The task is to identify, among 10 crystals of space group R3m that contain sulfur, one with a minimum direct gap of 0.350 eV within 0.060 eV. Calculations with PBEsol in FLEUR are carried out for one candidate at a time. The geometries were not relaxed in the present calculations. They had been relaxed earlier with PBE+D3(BJ). For all candidates the mean atomic mass is available in advance. The values are as follows.

| candidate | mean atomic mass (u) |
|---|---|
| WS2 | 83 |
| GaInS2 | 62 |
| SbAsTe2S | 97 |
| WSeS | 98 |
| InS | 73 |
| BiSbS3 | 85 |
| GaInSeS | 74 |
| BiSbTe2S | 124 |
| Al2SeS | 41 |
| MoS2 | 53 |

Within crystals of space group R3m that contain sulfur, earlier results suggest that the minimum direct gap is mostly smaller where the mean atomic mass is higher. The candidates are chosen with this in mind. The first candidate is GaInS2, whose minimum direct gap comes out as 0.832 eV. Because the result is too high, a candidate with a higher mean atomic mass followed, namely InS with 73 u. The calculated value is 0.616 eV. The last two results, taken on a straight line, point to a mean atomic mass of approximately 87 u. This is best matched among the remaining crystals by BiSbS3, with 85 u. The result was 0.304 eV. As this agrees with the target of 0.350 eV, the crystal in question is the one sought, found after three runs.